A target electron affinity among films that contain indium

Among 11 films that contain indium, we look for one with an electron affinity of 4.24 eV within 0.04 eV, calculating the electron affinity with r2SCAN in GPAW 26.7.0 for one candidate at a time.

Previous calculations already determine the band gap for every candidate, which the table summarises.

| candidate | crystal structure | film | band gap (eV) |
|---|---|---|---|
| Al2InSb2As(010) | Cm | 6.6 Å | 0.451 |
| Al2InSbAs2(100) | Imm2 | 4.2 Å | 1.799 |
| GaIn2Sb2As(11-20) | P3m1 | 6.6 Å | 0.470 |
| InBP2(11-20) | R3m | 7.3 Å | 0.790 |
| LiInSe2(010) | Pna2_1 | 4.2 Å | 2.683 |
| Al2In2BP5(010) | Cm | 5.8 Å | 0.629 |
| InAs(110) | zinc blende | 12.9 Å | 0.873 |
| In3SbP2(010) | Imm2 | 6.4 Å | 0.320 |
| AlIn2AsP2(010) | Cm | 10.3 Å | 1.378 |
| In3SbAsP(010) | Cm | 6.6 Å | 0.678 |
| InCuSeS(010) | Cc | 4.0 Å | 1.765 |

The choice follows a trend from earlier results for films that contain indium: where the band gap is larger, the electron affinity is mostly smaller.

Our first calculation, for InBP2(11-20), gives an electron affinity of 4.39 eV.

We continue with AlIn2AsP2(010), whose band gap is larger at 1.378 eV, because the last result is too high. This yields 4.09 eV.

The last two results, joined by a straight line, point to a band gap of about 1.084 eV. Among the candidates left, InAs(110) with 0.873 eV is nearest, and its result is 4.23 eV.

This crystal is the one the search looks for, so it ends here.